A search over pressure for a chosen basal-plane thermal expansion coefficient at 300 K of AlH3 (R-3c)

For AlH3 (R-3c), the question was at which pressure its basal-plane thermal expansion coefficient at 300 K would equal 5.14 ×10⁻⁶/K, to within 0.30 ×10⁻⁶/K. Runs with PBEsol in Quantum ESPRESSO were made to answer it. Runs could be performed only at 0, 1.5, 3, 4.5 and 6 GPa.

Starting at 3 GPa, the first result was 7.43 ×10⁻⁶/K. The value was too high. Since one run alone did not show which way to go, a second run followed at 0 GPa, giving 11.54 ×10⁻⁶/K. Drawing a straight line through the last two results placed the target near 4.7 GPa. The closest setting available was 4.5 GPa, and it gave 6.21 ×10⁻⁶/K. A linear estimate from the last two runs put the target at about 5.4 GPa, so the next run was made at the nearest available setting, 6 GPa. It gave 5.28 ×10⁻⁶/K. The search was therefore finished, having reached 5.14 ×10⁻⁶/K within the tolerance.